The share of In replaced by Ga at which InP (zinc blende) reaches the target density

This search looks for the share of In replaced by Ga at which the density of InP (zinc blende) equals 4.584 g/cm³, with a tolerance of 0.030 g/cm³. The calculations are done with r2SCAN in the unnamed code. Runs can be performed at 0, 25, 50, 75 and 100 % and at no other settings.

The first run, at 75 %, gives 4.312 g/cm³.

The result lies below the target. To learn which way to move, a second run is made at 25 %. It gives 4.597 g/cm³.

At 25 %, with 4.597 g/cm³, the target of 4.584 g/cm³ is met after two runs.

By interpolation between the runs, the value of exactly 4.584 g/cm³ falls at about 27.3 %.